I looked for the biaxial strain in the (001) plane at which the maximum atomic spin moment of BaSrRu2O6 (P4/mmm) comes to 0.97 μB, within 0.01 μB, using PBEsol in SIESTA 5.4.2. Runs are possible only at -1.5, -1, -0.5 and 0 %.

I started at 0 %, which gives 1.11 μB. With the first run at the limit of the range giving a value that was too high, every remaining setting lies on one side of it. Next in line was −0.5 %, which gave 1.09 μB. The last step went the right way but not far enough, so the next run is at −1 %, further on. It gives 1.05 μB. Right direction, too short a step. Going further, to −1.5 %, gives 0.97 μB. That is close enough to 0.97 μB, so no further runs are needed.